Finding the share of Zr replaced by Nb that gives ZrC (rock salt) the wanted density of states near the Fermi level

We look for the share of Zr replaced by Nb that gives ZrC (rock salt) a density of states near the Fermi level of 0.30 states/eV per atom, within 0.01 states/eV per atom, using PBEsol calculations in VASP. Runs can only be set up at the following settings: 0, 25, 50 and 100 %.

Starting at 100 %, the result is 0.35 states/eV per atom.

Since the starting setting was an extreme one and its result came out too high, the search can only move in one direction. Trying 50 % gives 0.30 states/eV per atom. Since this is within the tolerance, no further runs are needed. In total the search took two runs.